Screening sheets that contain selenium for a target electron affinity

Which of 11 sheets that contain selenium has an electron affinity of 4.964 eV, within 0.060 eV? Candidates are calculated one at a time with PW91 in GPAW 26.7.0. Crystal structures come from a prior relaxation with PBE.

From earlier calculations, the candidates have the following values of band gap:

\begin{tabular}{lr}
\hline
candidate & band gap (eV) \\
\hline
Pt3Se4S2 & 1.46 \\
Ge4Te3Se & 0.92 \\
GeBiSbSe4 & 0.79 \\
Ge2TeSe & 1.00 \\
Sb2Se3 & 0.76 \\
BiSbTe2Se & 0.70 \\
GaInSe2 & 1.45 \\
Ge4TeSe3 & 1.03 \\
GeSnSe4 & 0.25 \\
Pt3Se2S4 & 1.57 \\
InBiTe2Se & 0.43 \\
\hline
\end{tabular}

Earlier results for sheets that contain selenium indicate that those with a larger band gap mostly have a smaller electron affinity, and the search uses this. Run 1: Pt3Se2S4, giving 4.556 eV. To raise the result, GaInSe2 is tried, with a smaller band gap of 1.45 eV. It gives 4.238 eV. For GaInSe2, the result moved the wrong way despite its band gap, so the rule of thumb is not exact. The search goes on. Since the value is too low, the next candidate is Ge2TeSe, whose band gap is smaller (1.00 eV). Result: 3.394 eV. The result for Ge2TeSe moved away from the target, against the rule of thumb, so band gap is not all that counts. The search continues. Since the value is too low, the next candidate is InBiTe2Se, whose band gap is smaller (0.43 eV). Result: 4.976 eV. The search stops here, since this crystal matches 4.964 eV.